Finding the pressure that gives WMoS4 (P-6m2) the wanted density

Task: find the pressure at which the density of WMoS4 (P-6m2) reaches 6.51 g/cm³, within 0.01 g/cm³. We answer this with PBE+D3(BJ) calculations in VASP 6.6.1. Pick the setting from this list: 0, 0.5, 1 and 1.5 GPa. Other values cannot be run.

First we calculate at 1 GPa. This gives 6.63 g/cm³. The current value is too high. Because pressure raises the density, the next setting is 0.5 GPa. This run gives 6.57 g/cm³.

From the last two runs, a straight line points to about 0.00 GPa. We use 0 GPa, the nearest available setting. The result is 6.51 g/cm³. This lies within the tolerance. The search took three runs.